# Strain along [0001] under uniaxial stress that gives Al3AsP2 (P3m1) the wanted maximum zone-centre phonon frequency without LO shift

The goal is a maximum zone-centre phonon frequency without LO shift of 405 cm⁻¹ for Al3AsP2 (P3m1), within 1 cm⁻¹. The setting varied is the strain along [0001] under uniaxial stress. Calculations use GFN1-xTB in tblite. Only the settings -1.5, -0.75, 0, +0.75 and +1.5 % are available for runs.

At 0 %, the first run gives 414 cm⁻¹. Since the value is too high, the setting has to change. Which way to change it is unknown after one run. The run at −0.75 % gives 420 cm⁻¹. The change moved the value away from the target. The next run therefore goes the other way, to +0.75 %. It gives 408 cm⁻¹. The value approached the target but did not reach it. The setting is moved further, to +1.5 %. There the value is 401 cm⁻¹. Between +0.75 % and +1.5 % there is no further setting to try. The target of 405 cm⁻¹ falls between their two results, but both miss the tolerance. The best available setting is +0.75 %, which gives 408 cm⁻¹. A linear estimate puts the target at roughly +1.07 %.